# Setting the mean nearest-neighbour distance of Ga3InO6 (R3) by varying the biaxial strain in the (0001) plane

Calculations with LDA in VASP are used to find the biaxial strain in the (0001) plane at which the mean nearest-neighbour distance of Ga3InO6 (R3) equals 1.9601 Å within 0.0010 Å. Only the settings 0, +1, +2 and +3 % are available for calculation, and no values in between can be run.

First, +3 %: the run gives 1.9697 Å.

It is known that stretching a crystal usually moves its atoms apart. Because the current value is too high, the next run used +1 % and obtained 1.9496 Å.

Drawing a straight line through the last two results puts the target near +2.0 %. The run at +2 %, the nearest setting, gives 1.9595 Å.

Since the result is within the tolerance, the search ends.